This experiment searches 11 crystals of space group Cm for a band gap of 1.19 eV, with a tolerance of 0.05 eV. The band gap of each candidate is obtained separately with PBE+D3(BJ) in CP2K. Known mean atomic mass of the candidates:

```
candidate,mean atomic mass (u)
Ga6SeS5,55
AlAuBr2Cl2,76
Al2SbBr,64
Al3In2SbAs4,73
Ga2In4Sb3As3,99
AlGa2InSb4,96
As4P3I3,77
In6Se5S,93
Al3In5As4P4,67
GaIn3Se4,91
Al4Ga2Tl6Se9S3,95
```

Earlier results for crystals of space group Cm show that those with a higher mean atomic mass mostly have a smaller band gap. This guides the choice of candidates.

Al2SbBr is calculated first, giving a band gap of 0.38 eV. Too low. Moving to a lower mean atomic mass, the search takes Ga6SeS5, whose mean atomic mass is 55 u, and obtains 1.21 eV. This is the crystal that was sought, and the search ends.